# Worked example: the biaxial strain in the (0001) plane at which Ce2SO2 (P-3m1) reaches a given mean nearest-neighbour distance

Worked exercise: using PBEsol in GPAW, determine the biaxial strain in the (0001) plane for which the mean nearest-neighbour distance of Ce2SO2 (P-3m1) equals 2.4432 Å to within 0.0020 Å. Runs are available at 0, +1, +2 and +3 % only, so the answer must be sought among these settings.

A first calculation at 0 % yields 2.4544 Å. The opening run, at an extreme setting, gave too high a value. That leaves settings on a single side. Next is +2 %, with a result of 2.4293 Å. From a linear estimate, about +0.9 % should hit the target. The closest available setting is +1 %, and its result is 2.4420 Å. This lies within the tolerance, so we are finished after three runs.